Determination of the biaxial strain in its plane that gives SiGeSn2Se8 (single layer) a specified mean nearest-neighbour distance

For SiGeSn2Se8 (single layer), the biaxial strain in its plane is varied until the calculated mean nearest-neighbour distance equals 2.590 Å within 0.002 Å. All runs use PBE in VASP. Calculations are available only at the following settings: 0, +1.2, +2.4 and +4.8 %.

An initial run is made at 0 % and gives 2.568 Å.

The value so far is too low. Since stretching a crystal usually moves its atoms apart, the next run uses +2.4 %, which gives 2.590 Å.

The result is close enough to the target, and the search stops after two runs.